**Which biaxial strain in the (0001) plane brings Ge (P6_3/mmc) to the target density?**

We want the biaxial strain in the (0001) plane that brings the density of Ge (P6_3/mmc) to 5.20 g/cm³, allowing 0.02 g/cm³ either way. Calculations with PBEsol in VASP 6.6.1 settle this. The settings we can compute are limited to -2.4, -1.2, 0, +1.2 and +2.4 %.

At 0 %, the first run gives 5.30 g/cm³. So far the result is too high. We know that stretching a crystal usually lowers its density, and that points the search toward +1.2 %. The run with +1.2 % gave 5.19 g/cm³. That is within the tolerance, so the search stops here. Between the runs, an interpolation puts exactly 5.20 g/cm³ at roughly +1.09 %.